At what share of Se replaced by S does the formation energy of WMo3Te2Se6 (Pm) come to −0.642 eV/atom, within 0.010 eV/atom? This is answered by calculations with PBE+D3(BJ), carried out in VASP. Calculations exist at 0, 33.3, 50, 83.3 and 100 %. Settings in between were not run.

The first run, at 33.3 %, gives −0.603 eV/atom. That is too high, but one result alone does not tell which way to move. So the next run is at 0 %, which gives −0.522 eV/atom. From a straight line through the last two points, the target lies at about 49 %. The run at 50 %, which is closest to that, gives −0.645 eV/atom. That lies close enough to the target of −0.642 eV/atom, so no further runs are needed.

The runs described above are summarised in the table below, in the order in which they were performed.

```json
[
  {"share replaced (%)": 33.3, "formation energy (eV/atom)": -0.603},
  {"share replaced (%)": 0, "formation energy (eV/atom)": -0.522},
  {"share replaced (%)": 50, "formation energy (eV/atom)": -0.645}
]
```